Calculations with rev-vdW-DF2 in Quantum ESPRESSO are made, candidate by candidate, to find which of 12 crystals of three elements reaches an effective electron mass of 0.537 mₑ within 0.010 mₑ.

For each candidate, the minimum direct gap has been obtained in earlier calculations. The values are as follows.

| candidate | structure | minimum direct gap (eV) |
|---|---|---|
| In2IBr | Amm2 | 1.238 |
| PbSnS2 | R3m | 0.897 |
| Sn2SeS | Pmc2_1 | 0.845 |
| BiIO | P4/nmm | 1.726 |
| CdSnCl4 | C2/m | 3.153 |
| Ba3SnI8 | P3m1 | 1.863 |
| PbSeO3 | P2_1/m | 2.855 |
| Sb4Se3S3 | Pmc2_1 | 0.943 |
| Sn2SeS3 | P3m1 | 0.967 |
| In2TeSe | C2/m | 0.587 |
| Ca2Bi2Se5 | P-3m1 | 0.785 |
| AlBN2 | Pmma | 2.638 |

A trend is known from earlier results for crystals of three elements: a larger minimum direct gap mostly goes with a larger effective electron mass. It is applied here to guide the choice. A value of 0.185 mₑ is calculated for the first candidate, Sn2SeS. A larger minimum direct gap is sought because the last value is too low. The candidate AlBN2 (2.638 eV) is taken and gives 0.488 mₑ. A straight-line estimate through the last two results gives a minimum direct gap of about 2.928 eV. The nearest remaining candidate, PbSeO3 at 2.855 eV, yields 0.497 mₑ. As the last value lies below the target, CdSnCl4, with a larger minimum direct gap of 3.153 eV, follows. It yields 0.646 mₑ. No crystal was found. The minimum direct gap sought was narrowed to the range from 2.855 eV to 3.153 eV by the results and the guiding rule, and no untried candidate falls within it. The closest value, 0.497 mₑ, was recorded for PbSeO3.